Among 9 crystals of four elements, a crystal with a minimum direct gap of 2.4 eV ± 0.1 eV is sought. Candidates are calculated one after another using VASP 6.6.1 at the PBEsol level. The following values of formation energy were taken from earlier calculations on the candidates.

```
candidate,structure,formation energy (eV/atom)
Rb6CuAuO2,P-6m2,-0.5032
Ca2Hf2S3O3,Fmm2,-2.5993
GaInCu2S4,I-4,-0.5612
AlCdSbSe,R3m,-0.3686
TlSn2SbO6,Amm2,-1.4000
YAlIn2N4,I4/mmm,-0.6157
SrZrSO2,P4/mmm,-2.7591
La2ZrZnO6,R-3,-3.1058
BaSrHf2O6,Imm2,-3.5059
```

Among crystals of four elements, a higher formation energy has mostly been found together with a smaller minimum direct gap in earlier results, and the search is guided accordingly.

YAlIn2N4 was calculated first and yielded 0.7 eV. To bring the value up, the next pick had a lower formation energy. It was Ca2Hf2S3O3, whose formation energy was −2.5993 eV/atom, and the result was 1.6 eV. As the last result is too low, BaSrHf2O6, with a lower formation energy (−3.5059 eV/atom), was calculated next and gave 3.9 eV. A straight line through the last two results put the target at a formation energy of about −2.9146 eV/atom. Of the remaining candidates, SrZrSO2 came nearest (−2.7591 eV/atom) and gave 2.4 eV. This crystal reproduces 2.4 eV within the tolerance and is therefore the one that was looked for.